At which number of layers does the ionisation energy of MoSe2 (P6_3/mmc) reach 5.045 eV, within 0.020 eV? We answer this with PBE calculations in PySCF 2.15.1. All calculations start from structures relaxed beforehand with PBE+D3(BJ). The available runs cover 1, 2, 3 and 4 layers, and no other settings.

The calculation at 1 layer comes out at 5.269 eV.

Our first run sat at the end of the range of settings, and its value came out too high. Only settings on one side remain, so we try 2 layers next, which gives 5.046 eV. We are within the tolerance now, so the search stops here after two runs.